At which pressure does the band gap of TaVO5 (Pm) come to 0.794 eV, within 0.006 eV? We answer this with calculations using PBE in Quantum ESPRESSO. Only the settings 0, 1.5, 3, 4.5 and 6 GPa were available for the calculations.

The search begins at 0 GPa, with a result of 0.731 eV. Our first run used the outermost setting there is, and the value it gave is too low. That leaves just one side to explore, so we move on to 3 GPa, which yields 0.752 eV.

Still short of the target after a step in the right direction, we move on to 4.5 GPa and get 0.796 eV. With this result inside the tolerance, we can stop the search.